Calculations with SevenNet-0, carried out in SevenNet 0.13.0, are used to find the biaxial strain in the (0001) plane at which Al7Sb2As2P3 (R3m) has a volume per atom of 23.4 Å³, to within 0.1 Å³. At settings other than -4.5, -3, -1.5 and 0 %, no runs could be done.

At 0 %, the first calculation yields 23.9 Å³.

It is known that stretching a crystal usually gives it more volume. With the current value too high, the search therefore moves to -1.5 %, where the result is 23.4 Å³. The result therefore agrees with the target of 23.4 Å³ within the tolerance, and no further run is needed.